For Cs2Ge2Br3Cl3 (Cm), the share of Cl replaced by I is sought at which the mean nearest-neighbour distance equals 2.762 Å within a tolerance of 0.006 Å. The calculations use LDA in GPAW. At settings other than 0, 33.3, 66.7 and 100 %, no runs could be done.

The search begins at 33.3 %, where the result is 2.779 Å. The result exceeds the target, and one run alone does not show which way the setting should change. A second run at 100 % gives 2.912 Å. The change moved the result away from the target, so the setting is taken to the other side, to 0 %. This gives 2.763 Å. This result is close enough to the target of 2.762 Å, so the search stops here, after three runs in total.